**Searching crystals of space group P4/mbm for a target maximum zone-centre phonon frequency without LO shift**

We search 8 crystals of space group P4/mbm for a maximum zone-centre phonon frequency without LO shift of 130.3 cm⁻¹, with a tolerance of 30.0 cm⁻¹, calculating one candidate at a time with PBE in GPAW.

From previous calculations we already know the volume per atom of each candidate. These values are collected in the following table.

\begin{tabular}{lr}
\hline
candidate & volume per atom (Å³) \\
\hline
Y3Ag2 & 26.2 \\
KCaI3 & 44.8 \\
Hf3Ge2 & 19.1 \\
Sr2ZrSnO6 & 13.9 \\
Na2HCl & 18.9 \\
Li3Ge2 & 17.2 \\
KBaI3 & 56.2 \\
Li2HCl & 14.0 \\
\hline
\end{tabular}

In earlier results for crystals of space group P4/mbm, crystals with a larger volume per atom have usually had a lower maximum zone-centre phonon frequency without LO shift. The search makes use of this trend. We start with Hf3Ge2. Its maximum zone-centre phonon frequency without LO shift is calculated to be 238.6 cm⁻¹. The value lies above the target, and the next choice is therefore KCaI3, with a larger volume per atom of 44.8 Å³. Its result is 169.7 cm⁻¹. To bring the value down, we pick a crystal with a larger volume per atom: KBaI3, at 56.2 Å³. This gives 122.6 cm⁻¹. That matches the target of 130.3 cm⁻¹ within the tolerance, and the search is complete after three runs.